Search over biaxial strain in the (001) plane for a target in-plane stress in MnAlO3 (P-1)

The search described below seeks the biaxial strain in the (001) plane at which MnAlO3 (P-1) has an in-plane stress of 8.33 GPa, within 0.90 GPa, with every run done with MACE-MPA-0 in MACE. Runs are available at -2.4, -1.2, +1.2 and +2.4 % and at no other settings, which means the setting in question can only be one of these.

A first calculation at +1.2 % yields 4.24 GPa. It is known that more stretching needs more tensile stress. With the current value too low, this pointed the search toward +2.4 %, and the run there gave 8.29 GPa. This lies within the tolerance, so the search ends here after two runs.